## Search for a target bulk modulus among crystals of four elements

To identify which of 12 crystals of four elements has a bulk modulus of 33.30 GPa within 8.00 GPa, we compute the bulk modulus of individual candidates sequentially with PBEsol in VASP 6.6.1. Earlier calculations provide the mean nearest-neighbour distance for every candidate, as summarised in the following table.

\begin{tabular}{lrr}
\hline
candidate & structure & mean nearest-neighbour distance (Å) \\
\hline
AlGa3Ag4O8 & R-3m & 1.985 \\
Al3CoNiRu & P3m1 & 2.474 \\
ScZn2PN4 & I-4 & 1.808 \\
NaLaTi2O6 & P4/mmm & 2.077 \\
ZrHf2C2N & I4mm & 2.273 \\
AlGa4As4P & I-4m2 & 2.428 \\
GaInCdTe4 & I-4 & 2.688 \\
Ca2TiSiO6 & P4/mmm & 1.964 \\
K2Be2SbAs & P-6m2 & 2.708 \\
K4NiPdAs4 & C2/m & 2.735 \\
HfSiGe2O8 & Cmmm & 1.864 \\
AlIn2SbAs2 & P3m1 & 2.584 \\
\hline
\end{tabular}

The choice of the next candidate is informed by earlier results for crystals of four elements, in which the bulk modulus tends to be lower where the mean nearest-neighbour distance is larger.

We begin with ScZn2PN4, for which the bulk modulus comes out as 175.45 GPa. This result is too high, so a crystal with a larger mean nearest-neighbour distance is chosen next: AlGa4As4P, with a mean nearest-neighbour distance of 2.428 Å. It gives 72.97 GPa. Drawing a straight line through the last two points, the target corresponds to a mean nearest-neighbour distance near 2.668 Å. Of those left, GaInCdTe4 is closest at 2.688 Å, and its result is 29.36 GPa. With this result, the desired crystal has been found after three runs in total.